Among 14 films that contain gallium, we look for an ionisation energy of 5.274 eV, with a tolerance of 0.030 eV. The ionisation energy is calculated with PBE in GPAW, one crystal after another. The table below lists the band gap of each candidate, taken from earlier calculations.

```
candidate           crystal structure                    film  band gap (eV)
Al2GaAs2P(010)                     Cm                  10.0 Å          0.919
Li5Ga5Te8S2(11-20)                  –  11 Å, S at the surface          0.774
Al2Ga3As5(11-20)                  R3m                   6.1 Å          0.359
Ga3InAs4(010)                      Cm                   8.3 Å          1.226
Ga3In2P5(010)                      Cm                   8.0 Å          1.388
Ga5Sb4As(100)                    Imm2                   6.5 Å          0.207
Al2Ga3N5(110)                       –  8 Å, Al at the surface          1.454
Al2GaSbAs2(11-20)                P3m1                   4.2 Å          1.671
Ga2CS(11-20)                      R3m                   7.0 Å          0.997
GaIn2SbAs2(010)                  Imm2                   6.5 Å          0.318
Ga2O3(100)                       C2/m                  12.1 Å          1.905
GaAlAs2(100)                       C2                  20.3 Å          1.009
AlGaSbP(11-20)                    R3m                   8.3 Å          1.028
GaAgSbCl(11-20)                   R3m                   6.5 Å          1.159
```

Among films that contain gallium, a larger band gap has in earlier results mostly gone with a higher ionisation energy, and we use this to pick the next candidate.

The first candidate is Al2GaSbAs2(11-20), and its ionisation energy comes out as 5.348 eV. Since the value is too high, we move to Al2Ga3N5(110), which has a smaller band gap (1.454 eV). The result is 5.334 eV. A linear estimate from the last two results places the target near a band gap of 0.524 eV. The closest remaining candidate is Al2Ga3As5(11-20), with 0.359 eV. It gives 5.161 eV. From the last two results, a linear estimate suggests a band gap of about 1.074 eV. We take AlGaSbP(11-20), the nearest remaining crystal at 1.028 eV, and get 4.887 eV. The result for AlGaSbP(11-20) moved away from the target, against the rule of thumb. So the band gap is not all that counts. We continue the search. We need a higher value, so we choose Ga3In2P5(010) with its larger band gap of 1.388 eV. It gives 5.258 eV. This is the crystal we were after, which ends the search after five runs.